This record asks which of 12 crystals of space group P3m1 has a volume per atom of 21.1 Å³, to within 0.6 Å³. The volume per atom is calculated for one candidate at a time with PET-OMAD-S in UPET 0.3.1.

The candidates and their previously known mean atomic mass are listed here.

| candidate | mean atomic mass (u) |
|---|---|
| YScInN3 | 48 |
| Al2Ga4P3N3 | 39 |
| Mg3Cd3Se2S4 | 58 |
| TiMoCN | 42 |
| GaInBSb3 | 93 |
| Ti2Ta2CN | 81 |
| CaZn2BiAs | 91 |
| MgAl2GeC | 33 |
| AlInCO | 42 |
| Mg4WSiO8 | 31 |
| Nb2MoCN2 | 54 |
| AlTlPt4P3I3 | 124 |

The choice was guided by earlier results for crystals of space group P3m1: where the mean atomic mass is higher, the volume per atom is mostly larger as well.

Ti2Ta2CN is calculated first and gives 12.9 Å³.

The value is below the target, so AlTlPt4P3I3 is chosen for its higher mean atomic mass of 124 u. Its result is 21.2 Å³.

That matches 21.1 Å³ closely enough, so the search stops after two runs.